Here the goal is a density of 3.62 g/cm³ for SrCa2As2 (P-3m1), to within 0.01 g/cm³, by adjusting the biaxial strain in the (0001) plane. I did the calculations with PBEsol in Quantum ESPRESSO 7.5. My runs are limited to -2.4, -1.2, 0, +1.2 and +2.4 %, with nothing in between.

At 0 % the first calculation gives 3.56 g/cm³.

The result so far is too low, and stretching a crystal usually lowers its density. That points to −2.4 %, and the run there gave 3.63 g/cm³. That falls inside the tolerance, and the search took two runs in total.